## Finding a wanted net spin moment per atom within crystals that contain iron

The target was a net spin moment per atom of 0.55 μB, within 0.04 μB, among 11 crystals that contain iron. Calculations used HISS in the unnamed code, one candidate at a time.

Each candidate's volume per atom, as obtained in earlier calculations, is given in the following table.

```
candidate            volume per atom (Å³)
FeCoRuGe (P3m1)                      12.4
FeCoRuGe (F-43m)                     12.5
FeAg2GeSe4 (Pmn2_1)                  25.1
Fe2NiPt5 (I4/mmm)                    14.4
FeNi3 (Cu3Au type)                   11.2
Ba2TaFeO6 (Fm-3m)                    13.1
FeRu5Sn6 (C2/m)                      19.2
AlFeAu2O4 (R-3m)                     11.7
FeCo (CsCl type)                     11.8
FeCo2Ge (Heusler)                    11.6
FeCoRuGe (R-3m)                      12.6
```

The choice of candidates followed a trend seen in earlier results for crystals that contain iron: where the volume per atom was larger, the net spin moment per atom was mostly smaller. The search began with FeCo, which gave 2.50 μB. Above target, so the search moved to a larger volume per atom: FeAg2GeSe4 (25.1 Å³) gave 0.50 μB. Too low. A smaller volume per atom was sought, and FeRu5Sn6, at 19.2 Å³, gave 0.58 μB. With this result inside the tolerance, the crystal was identified and no further candidates were examined. The search used three runs.